For 12 crystals that contain cadmium, the aim is to find one with a density of 5.16 g/cm³ (tolerance 0.10 g/cm³). The density was obtained one candidate at a time, using PBEsol in VASP.

The mean atomic mass is already known for every candidate and is listed below.

```
candidate             mean atomic mass (u)
CdSn3Te3Se (Pmmm)                      116
MgCd3Te2SeS (Pmm2)                      91
Mg6Cd2Hg2TeSeS8 (Pm)                    62
CdGe2SnSb4 (Cm)                        108
CdSnAs2 (I-42d)                         95
Cd2SnPb2Te5 (R3m)                      140
Zn4CdTe5 (R3m)                         101
MgCdSe2 (Amm2)                          74
Mg3Cd5 (P3m1)                           79
CdHg (WC type)                         156
BaCdBiF (P4/nmm)                       119
MgCd2Pb (P6_3/mmc)                     114
```

Previous results on crystals that contain cadmium were used as a guide. For these, a higher mean atomic mass has mostly been accompanied by a higher density.

Starting with MgCd2Pb, a value of 7.27 g/cm³ is found. The value is too high. A candidate with a lower mean atomic mass, MgCd3Te2SeS at 91 u, was calculated next and yields 5.09 g/cm³. This is therefore the crystal that was being looked for, with the target of 5.16 g/cm³ met within tolerance.